The question for AlBAs2 (R3m) is at which biaxial strain in the (0001) plane its density reaches 4.34 g/cm³, within 0.01 g/cm³. We answer it with PBEsol calculations in Quantum ESPRESSO 7.5. It is worth keeping in mind that the runs are limited to a fixed set of settings, namely -0.8, 0, +0.8 and +1.6 %.

The first run, at 0 %, gives 4.29 g/cm³.

As stretching a crystal usually lowers its density, and the present value is too low, the search moves towards −0.8 %. With this setting we obtain 4.34 g/cm³. With this value inside the tolerance, the search is complete after two runs.